I sought, among 15 crystals that contain palladium, a crystal with a density of 10.111 g/cm³ within 0.200 g/cm³. The density was computed with EAM in LAMMPS, one candidate at a time. The candidates and their known mean atomic masses are as follows.

```
candidate	structure	mean atomic mass (u)
FeNi3Pd2	P4mm	74.1
FeCo2Pd	Pmmm	70.0
Ni3Pd2	C2/m	77.8
Pd4W	I4/m	121.9
FeNi4Pd2	C2/m	71.9
CuPd3	Cmmm	95.7
CuAgPd2	Heusler	96.1
CoNi2Pd	P2/m	70.7
FeNi6Pd	P4/mmm	64.3
Co2PdPt	Cmmm	104.8
Ni4Pd	C2/m	68.2
Co3PdPt2	P3m1	112.2
CoNi6Pd	P4/mmm	64.7
Co4Ni8PdPt	P2/m	71.9
AuPd	P4/nmm	151.7
```

Among crystals that contain palladium, a higher mean atomic mass has mostly gone together with a higher density in earlier results, and I let this guide my choice.

A first calculation, for AuPd, gives 15.888 g/cm³. Since the value exceeds the target, the next candidate should have a lower mean atomic mass. I chose Ni3Pd2 (77.8 u) and obtained 10.155 g/cm³. That matches the target of 10.111 g/cm³, and the search among the crystals is complete.